This search looks for a basal-plane Drude plasma energy of 5.85 eV, within 0.20 eV, among 11 crystals that contain silver. Each candidate is calculated in turn, using PBEsol in Quantum ESPRESSO.

Earlier calculations give the Fermi velocity of every candidate. The values are listed below.

| candidate | structure | mean Fermi velocity (×10⁵ m/s) |
|---|---|---|
| AgRu | R-3m | 3.7 |
| AlAg | P4/mmm | 9.1 |
| NiAg2 | I4/mmm | 4.6 |
| AgBi | P4/mmm | 11.6 |
| CuAg2 | I4/mmm | 10.6 |
| CoAg | R-3m | 3.3 |
| InAg2 | R-3m | 11.5 |
| TiAl2Ag | P4/mmm | 4.6 |
| TiAlAg2 | P4mm | 3.9 |
| MgAg | R-3m | 11.2 |
| AlCuAg2 | I-4m2 | 10.0 |

The choice follows a trend seen in earlier results for crystals that contain silver. When the Fermi velocity is higher, the basal-plane Drude plasma energy is mostly higher too. Candidate 1 is AgBi, with a result of 8.28 eV. This is too high. So a crystal with a lower Fermi velocity is next: NiAg2, with 4.6 ×10⁵ m/s. It gives 5.79 eV. This crystal is the match. The search took two runs.